## Candidates among crystals of space group P-3m1 with a prescribed minimum direct gap

Among 12 crystals of space group P-3m1, a crystal with a minimum direct gap of 4.745 eV, within 0.080 eV, is sought. Calculations with r2SCAN0 in VASP 6.6.1 are carried out for one candidate after another. Prior to these calculations, all structures were relaxed with PBEsol.

For all candidates, the mean atomic mass is known beforehand. The values are listed below.

| candidate | mean atomic mass (u) |
|---|---|
| SrMg2Bi2 | 110.84 |
| ScInCu2O4 | 43.86 |
| Sc2InN3 | 41.13 |
| Mg3As2 | 44.55 |
| SrMg2Sb2 | 75.95 |
| ScGaCu2O4 | 38.22 |
| ScAlCu2O4 | 32.88 |
| Mg3Sb2 | 63.29 |
| Al2InN3 | 35.13 |
| Ce2SnO6 | 54.99 |
| Mg3P2 | 26.97 |
| SrMg2As2 | 57.21 |

A trend known from earlier results for crystals of space group P-3m1 was used: a higher mean atomic mass mostly goes with a smaller minimum direct gap.

The first candidate is SrMg2Sb2, and its minimum direct gap comes out as 3.229 eV. The last value lies below the target. Moving to a lower mean atomic mass, Sc2InN3 (41.13 u) is calculated, and 4.397 eV is obtained. A straight line through the last two results puts the target at a mean atomic mass of about 30.76 u. Of the remaining candidates, ScAlCu2O4 comes closest with 32.88 u, and it gives 4.724 eV. The target of 4.745 eV is matched within the tolerance by this crystal, and the search was closed after three runs.